At which share of Se replaced by S does the lattice parameter a of CrGe2Se3 (Immm) come to 3.8515 Å, within 0.0100 Å? Calculations with PET-OMat-S, run in UPET, are used to settle this. Calculations are limited to a fixed set of settings, namely 0, 33.3, 66.7 and 100 %.

Starting at 66.7 %, the workflow obtains 3.8162 Å.

This is too low, and a single run does not show which way the setting should move, so a second run follows at 33.3 %. It gives 3.8493 Å.

With this, the target of 3.8515 Å is met within the tolerance, and no further runs are needed.